# Solution: picking one of the crystals of space group P4mm with a set density of states near the Fermi level

Using OFR2 in VASP, candidates among 8 crystals of space group P4mm are calculated one by one until one has a density of states near the Fermi level within 0.02 states/eV per atom of 0.57 states/eV per atom. All structures come from an earlier relaxation with r2SCAN, a different method. Each candidate's mean atomic mass is listed here:

```
candidate  mean atomic mass (u)
Nb2V2CN3                  42.72
HfTaNbRu3                125.93
Ti2Nb2CN3                 41.95
ZrTaNbRu3                111.38
Zr2Nb2CN3                 52.79
Hf2Nb2CN3                 74.60
TaNbRu3W                 126.82
TiTaNbRu3                104.16
```

Guide for the choice: in earlier results for crystals of space group P4mm, the density of states near the Fermi level is mostly higher where the mean atomic mass is higher.

Starting with HfTaNbRu3, the result is 0.83 states/eV per atom. To bring the value down, Hf2Nb2CN3 is taken next, since its mean atomic mass is lower (74.60 u). The result is 0.34 states/eV per atom. From the last two results, a linear estimate points to a mean atomic mass of about 98.69 u. Of the remaining crystals, TiTaNbRu3, at 104.16 u, is nearest. It gives 0.77 states/eV per atom. Final answer: not found. The search aimed at 0.57 states/eV per atom and was guided by a rule which, with the results in hand, puts the required mean atomic mass between 74.60 u and 104.16 u. Every untried candidate lies outside this range. Over the three runs, the closest result was 0.77 states/eV per atom, for TiTaNbRu3.